Which of 15 crystals that contain oxygen has a bulk modulus of 113.87 GPa, within 3.00 GPa? The bulk modulus is calculated for one candidate at a time, with PBEsol+U in the unnamed plane-wave code. Below, the volume per atom of each candidate is given as found in earlier calculations.

| candidate | structure | volume per atom (Å³) |
|---|---|---|
| KLaSn2O6 | P4/mmm | 13.4 |
| ZrHfTiGeO8 | P2 | 12.5 |
| ScAgO2 | R-3m | 13.5 |
| SrCeO3 | P3m1 | 15.1 |
| Mg3Zn2CdO6 | P31m | 12.5 |
| Ba2ZrTiO6 | P4/mmm | 13.6 |
| TiSiO4 | Cmmm | 9.1 |
| ScAuO2 | R-3m | 13.5 |
| BaCaHf2O6 | Fm-3m | 14.0 |
| Ba2ZrSnO6 | P4/mmm | 14.3 |
| KLaZr2O6 | P4/mmm | 13.9 |
| Ba2ZrHfO6 | P4/mmm | 14.5 |
| Ca2CrWO8 | I-4m2 | 14.2 |
| SnSiO4 | F-43m | 22.4 |
| TiSiO4 | F-43m | 20.7 |

Among crystals that contain oxygen, a larger volume per atom mostly goes with a lower bulk modulus, according to earlier results. The search uses this to choose the next candidate. We start with BaCaHf2O6, which gives 171.39 GPa. This is too high, so a crystal with a larger volume per atom is tried next: TiSiO4 (F-43m), whose volume per atom is 20.7 Å³. It gives 115.56 GPa. With this result, the search has found its crystal after two runs.